The band gap of ZrHf3Se8 (single layer) should come to 0.62 eV, within 0.01 eV. The question is which biaxial strain in its plane achieves this, and PBE calculations in Quantum ESPRESSO 7.5 settle it. The calculations could be run only at 0, +0.75, +1.5 and +2.25 %.

The first run, at +1.5 %, gives 0.79 eV.

So far the value is too high. To learn which way to move, we also run at 0 %. That gives 0.62 eV. That is within the tolerance, so the search ends here.